For a set of 13 crystals that contain cadmium, the task is to find one with a formation energy of -0.6001 eV/atom, within 0.0300 eV/atom. Candidates are calculated one by one with PBEsol in GPAW.

Earlier calculations give the following values of mean nearest-neighbour distance for the candidates.

| candidate | structure | mean nearest-neighbour distance (Å) |
|---|---|---|
| Li2CdSi | Heusler | 2.72 |
| CdSn2Pb3Te6 | Cmmm | 3.09 |
| MgZnCd2Te4 | Cm | 2.71 |
| Zn6Cd6TeSe2S9 | P31m | 2.39 |
| MgCd2S3 | P3m1 | 2.48 |
| CdHg2Te2S | P3m1 | 2.67 |
| Mg2ZnCdS4 | Pm | 2.39 |
| CdZnS2 | R3m | 2.37 |
| Ca2Mg3CdSb4 | Cm | 2.91 |
| Mg2ZnCdS2O2 | Pm | 2.09 |
| ZnCd2Se3 | I-4m2 | 2.54 |
| ZnCdSe2 | Pmc2_1 | 2.49 |
| Cd3HgTe2Se2 | Pm | 2.68 |

The next candidate was chosen using a trend from earlier results for crystals that contain cadmium: a larger mean nearest-neighbour distance mostly goes with a higher formation energy.

We start with Mg2ZnCdS4, which gives a formation energy of -1.0677 eV/atom. The value lies below the target. The next candidate, MgZnCd2Te4, has a larger mean nearest-neighbour distance of 2.71 Å and gives -0.4800 eV/atom. A straight line through the last two results puts the target at a mean nearest-neighbour distance of about 2.64 Å. Of the remaining candidates, CdHg2Te2S comes nearest (2.67 Å), and it gives -0.2427 eV/atom. CdHg2Te2S moves the result away from the target instead of closer, so other factors besides the mean nearest-neighbour distance matter. The search goes on. Since the value is too high, the next candidate is MgCd2S3, with a smaller mean nearest-neighbour distance of 2.48 Å. Its result is -0.8999 eV/atom. From a straight line through the last two results, the target should lie at a mean nearest-neighbour distance of about 2.57 Å. ZnCd2Se3, at 2.54 Å, is the nearest of those left and gives -0.5877 eV/atom. This is within the tolerance, and the search ended after five runs with this crystal.